The question is which share of O replaced by N gives CuO (P4_2/mmc) a density of states near the Fermi level of 0.516 states/eV per atom, with a tolerance of 0.006 states/eV per atom. Runs with r2SCAN in GPAW 26.7.0 settle it. The setting must come from the list 0, 6.25, 12.5 and 25 %, as these are the only values at which a run is possible.

We start the search at 6.25 %, which gives 0.533 states/eV per atom. We are above the target but cannot yet tell which way to move, so we calculate at 12.5 % as well. This gives 0.503 states/eV per atom. The settings 6.25 % and 12.5 % are neighbours, and the target 0.516 states/eV per atom lies between their results, yet neither result falls within the tolerance. The closer of the two is 12.5 %, with 0.503 states/eV per atom. A straight line between the two results reaches the target at about 9.8 %.